This section seeks the biaxial strain in the (111) plane for which Ge (diamond) attains a mean nearest-neighbour distance of 2.4560 Å, allowing a deviation of 0.0004 Å. The mean nearest-neighbour distance is calculated with PBEsol using VASP. Runs were possible at 0, +1, +2 and +3 % only, and the discussion below is confined to these settings.

The first calculation, at +3 %, gives 2.4644 Å. At +2 %, the calculation gives 2.4619 Å. This setting was selected because the preceding value was too high and because stretching a crystal usually moves its atoms apart.

Drawing a straight line through the two most recent results, the target would be met at approximately -0.4 %. The calculation is therefore made at 0 %, the nearest available setting, and gives 2.4563 Å. With this result, the target of 2.4560 Å is met within the tolerance, and the search concludes after three runs.